This record asks which of 8 films that contain zirconium has an ionisation energy of 5.7 eV, to within 0.1 eV. The ionisation energy is calculated for one candidate at a time with LDA in GPAW. Before these calculations, all geometries had been optimised using PBEsol.

Values of band gap from earlier calculations are listed for every candidate below.

| candidate | crystal structure | film | band gap (eV) |
|---|---|---|---|
| ZrTiO4(100) | Pmma | 7.8 Å | 2.378 |
| Ca2ZrGeB2P2(100) | – | 8 Å, Zr at the surface | 0.284 |
| ZrHfO4(010) | – | 10 Å, O at the surface | 3.346 |
| ZrO2(001) | – | 8 Å, O at the surface | 3.759 |
| ZrSiO4(110) | – | 9 Å, O at the surface | 4.217 |
| Zr4HfO10(100) | I4/m | 8.0 Å | 0.786 |
| Zr3Se2O4(001) | – | 8 Å, Se at the surface | 0.719 |
| Zr2Hf3O10(100) | – | 9 Å, Zr at the surface | 2.869 |

Earlier results for films that contain zirconium show that those with a larger band gap mostly have a higher ionisation energy, and this guided the choice of candidates. Starting with ZrO2(001), the calculated ionisation energy is 7.5 eV. The value is above the target, so Zr2Hf3O10(100) is chosen for its smaller band gap of 2.869 eV. Its result is 5.5 eV. Taking the last two results as points on a straight line places the target at a band gap near 2.958 eV. With 3.346 eV, ZrHfO4(010) is the nearest remaining candidate. It gives 7.4 eV. The search was closed at this point. Its rule, together with the values found so far, narrows the band gap of the crystal sought to between 2.869 eV and 3.346 eV. None of the candidates still untried lies within that range, and the closest result remains Zr2Hf3O10(100)'s, at 5.5 eV.